Calculations with PBEsol in VASP are used to find out at which strain along [0001] under uniaxial stress the band gap of GaCuO2 (P6_3/mmc) equals 1.00 eV, within 0.01 eV. Only the following settings are available for runs: -1, 0, +1 and +2 %.

Starting at 0 %, we find 0.95 eV. The value is below the target. With only one run we do not yet know the direction, so we try +2 % and obtain 0.82 eV. From a straight line through the last two points we estimate -0.8 %. The closest setting available is -1 %, giving 1.01 eV. We have reached the target of 1.00 eV within the tolerance, which ends the search.